Target band gap search in crystals that contain oxygen

Using VASP 6.6.1 with LAK, candidates from 13 crystals that contain oxygen are calculated one by one until one has a band gap of 2.88 eV within 0.20 eV. Prior to these calculations, PBEsol was used to relax the structures.

For guidance, the known mean atomic mass of each candidate appears in the following table.

| candidate | structure | mean atomic mass (u) |
|---|---|---|
| Ca4Sb2O | I4/mmm | 60.0 |
| Si3SnO8 | Cmmm | 27.6 |
| Si2SnO6 | C2 | 30.1 |
| InBO3 | R-3c | 34.7 |
| SrCaSn2O6 | P4/mmm | 46.1 |
| YAl3O6 | R3 | 26.6 |
| WO2 | rutile | 71.9 |
| KTlSeO | Pmm2 | 84.6 |
| BaSrFeBiO6 | F-43m | 58.6 |
| Ga2O3 | R3m | 37.5 |
| Mg5ZnO6 | P31m | 23.6 |
| Al4Bi2O9 | Pbam | 44.7 |
| TiGe2O6 | C2 | 32.1 |

The choice is guided by earlier results for crystals that contain oxygen: where the mean atomic mass is higher, the band gap is mostly smaller.

A first calculation, for YAl3O6, returns 6.09 eV. Above target, so the search moves to a higher mean atomic mass: BaSrFeBiO6 at 58.6 u gives 0.00 eV. Drawing a straight line through the last two points suggests a mean atomic mass of roughly 43.5 u, so Al4Bi2O9 (44.7 u) is next. It gives 3.31 eV. Linear estimate: a mean atomic mass near 46.5 u. The closest remaining candidate is SrCaSn2O6 at 46.1 u, which yields 2.76 eV. That matches the target of 2.88 eV, so this is the crystal the search was looking for. Total: four runs.